Using PET-OMat-S+D3(BJ) in UPET, we look for the pressure that brings the lattice parameter c of GeO2 (P6_222) to 6.0771 Å, allowing a tolerance of 0.0200 Å. No settings other than 0, 4, 8 and 12 GPa were considered in the runs.

The first run, at 0 GPa, gives 5.9389 Å.

A value that is too low at the very end of the range leaves only one direction open. The search accordingly moves to 4 GPa, where the result is 5.9609 Å.

The direction was correct, though the step was not large enough. At 8 GPa, further on, the value is 6.0745 Å.

That result is close enough to the target, so no further runs are needed. In total the search took three runs.